The question addressed is which of 13 crystals that contain aluminium has a formation energy of -0.54 eV/atom, within 0.10 eV/atom. The formation energy is calculated one candidate at a time with PBE in VASP 6.6.1. For each candidate, the volume per atom has been determined in earlier calculations. These values are collected in the table below.

```
candidate,structure,volume per atom (Å³)
SrAl2Si2,P-3m1,22.79
Al2Ga2CoAu,R-3m,17.17
YTiAl2O6,P4/mmm,9.90
Cr6AlSi,Pm-3,11.78
YSc2AlIn2N6,Cm,14.86
Sc6Al16Ni7,Fm-3m,15.28
VAl3O6,R3,9.17
Tm2Al12Ni,P4/nbm,18.49
AlCuO2,I-42d,11.30
Al5AsP4,R3m,21.37
AlIn5P6,Pm,25.40
Al2Cd,I4/mmm,18.95
YAl3Ga2N6,Cm,12.15
```

The selection is guided by a trend seen in earlier results for crystals that contain aluminium: where the volume per atom is larger, the formation energy is mostly higher as well.

A first calculation was made for Al2Cd, giving 0.11 eV/atom. The last result lies above the target, which points to a crystal with a smaller volume per atom. Sc6Al16Ni7, at 15.28 Å³, produces -0.61 eV/atom. This is the crystal that was looked for, and no further candidates are examined. In total, two runs were required.